At what strain along [100] under uniaxial stress does the uniaxial stress of CuAuSn8 (C222) come to −0.817 GPa, within 0.070 GPa? To find out, we ran MACE-MPA-0 calculations in MACE 0.3.16 at several settings. Only the settings -2, -1, +1 and +2 % are available for runs, so the search is limited to these.

Starting from −1 %, the result is −0.384 GPa.

Our current value is too high. Physics points the way here: more stretching needs more tensile stress. Following that, we moved to −2 % and obtained −0.771 GPa.

This lies within the tolerance of the target, so the search ends here, after two runs.